Calculations with r2SCAN in VASP are used to identify which of 12 crystals that contain strontium reaches a formation energy of -1.342 eV/atom, within 0.100 eV/atom, by taking the candidates one at a time.

The mean nearest-neighbour distance of every candidate is already known from earlier calculations, as the following table shows.

| candidate | structure | mean nearest-neighbour distance (Å) |
|---|---|---|
| SrCa2P2 | P-3m1 | 2.9244 |
| SrZrAl2O6 | I-42m | 1.9792 |
| Sr2Cl2O | Cmmm | 2.7059 |
| Sr2HfNbO6 | P4/mmm | 2.1974 |
| SrZr2SnO6 | Cmmm | 2.1966 |
| Sr3Cu2O5 | Immm | 2.1352 |
| SrCd2Ge2 | I4/mmm | 2.8219 |
| BaSrF4 | P4/nmm | 2.5788 |
| Sr2HfRuO6 | I4/m | 2.1235 |
| Sr6BiPN2 | Fm-3m | 2.7872 |
| Sr6BiSbN2 | Fm-3m | 2.8220 |
| Sr3As4 | Fdd2 | 2.7725 |

Among crystals that contain strontium, a larger mean nearest-neighbour distance has mostly gone together with a higher formation energy in earlier results, and the search uses this to decide which candidate to try.

For the first candidate, BaSrF4, the formation energy is found to be -4.222 eV/atom. That result is too low, so a crystal with a larger mean nearest-neighbour distance comes next: SrCa2P2, whose mean nearest-neighbour distance is 2.9244 Å. It gives -1.339 eV/atom. This is within the tolerance around the target of -1.342 eV/atom, so the crystal sought has been found.